# NaF (rock salt): mean nearest-neighbour distance against pressure

Task: find the pressure at which the mean nearest-neighbour distance of NaF (rock salt) reaches 2.18 Å, within 0.01 Å. Calculations with LDA in SIESTA. Runs are available only at 0, 3, 6 and 9 GPa.

First run at 0 GPa gives 2.26 Å.

Because pressure usually brings the atoms closer together, a value that is too high calls for a step toward 3 GPa. Run at 3 GPa: 2.23 Å.

From a linear fit to the last two runs, target near 8.0 GPa. Closest setting 9 GPa gives 2.18 Å.

This is within the tolerance around the target of 2.18 Å, so the search ends here after three runs.